We look among 9 crystals that contain boron for one whose minimum direct gap equals 4.215 eV to within 0.100 eV. Each candidate in turn receives a G0W0@HSE06 calculation in VASP. The geometries rest on HSE06, with which we relax each crystal before the calculations reported here. The following table lists the mean atomic mass of each candidate, which is known beforehand.

```json
[
  {"candidate": "Mg3BN3", "structure": "P4/mmm", "mean atomic mass (u)": 18},
  {"candidate": "ScBN2", "structure": "R3m", "mean atomic mass (u)": 21},
  {"candidate": "AlBN2", "structure": "R3m", "mean atomic mass (u)": 16},
  {"candidate": "GaBN2", "structure": "R3m", "mean atomic mass (u)": 27},
  {"candidate": "GaBAsP", "structure": "Pmm2", "mean atomic mass (u)": 47},
  {"candidate": "InB4Sb4P", "structure": "I-4", "mean atomic mass (u)": 68},
  {"candidate": "Al3BP4", "structure": "Amm2", "mean atomic mass (u)": 27},
  {"candidate": "Al3B3SbP2N3", "structure": "P31m", "mean atomic mass (u)": 28},
  {"candidate": "InBN2", "structure": "R3m", "mean atomic mass (u)": 38}
]
```

The choice of the next candidate follows a trend seen in earlier results for crystals that contain boron: a higher mean atomic mass mostly comes with a smaller minimum direct gap.

A first calculation, for GaBAsP, returns 1.335 eV. The value lies below the target. We therefore choose ScBN2, with a lower mean atomic mass of 21 u, and obtain 4.199 eV. Here the result agrees with the target of 4.215 eV, which identifies this crystal as the one sought.